Which of 11 crystals of space group Pmmm reaches a Fermi velocity of 2.5 ×10⁵ m/s, within 0.1 ×10⁵ m/s? To answer this, the Fermi velocity is computed with LDA in VASP for one candidate at a time.

Each candidate's mean nearest-neighbour distance has been calculated before, and the table below summarizes these results.

| candidate | mean nearest-neighbour distance (Å) |
|---|---|
| TiTaSi2 | 2.57 |
| Mn2CoPd | 2.47 |
| CuPt3 | 2.66 |
| TaVSi2 | 2.52 |
| ZrTiSi2 | 2.68 |
| TaCoNiRu | 2.59 |
| HfTaSi2 | 2.63 |
| RhIrWMo | 2.72 |
| Ni3Pt | 2.44 |
| CoNiCuPt | 2.53 |
| ZrTaSi2 | 2.64 |

Among crystals of space group Pmmm, earlier results show that those with a larger mean nearest-neighbour distance mostly have a higher Fermi velocity. This guides the choice of the next candidate.

Starting the search, Ni3Pt is calculated first and gives 2.2 ×10⁵ m/s. With the last result too low, Mn2CoPd is chosen next for its larger mean nearest-neighbour distance of 2.47 Å. Its calculation gives 2.5 ×10⁵ m/s. The result matches the target of 2.5 ×10⁵ m/s within the tolerance, so the search stops with this crystal.